# Which shear strain between [110] and [001] brings MnInNiAu (F-43m) to the wanted mean nearest-neighbour distance

You wanted to know at which shear strain between [110] and [001] MnInNiAu (F-43m) has a mean nearest-neighbour distance of 2.6502 Å, to within 0.0030 Å. I ran PBEsol in VASP at several settings to find out. Runs are possible at 0, +1.12, +2.25 and +3.38 % and at no setting in between.

The run at +1.12 % came first, with 2.6909 Å.
Too high, but with only one run I couldn't tell which way to move. A second run at 0 % gave 2.7125 Å.
A linear estimate from the last two runs gives about +3.2 %. Running at +3.38 %, the nearest setting available, gave 2.6492 Å.
This lands close enough to the target of 2.6502 Å, and the search ended after three runs.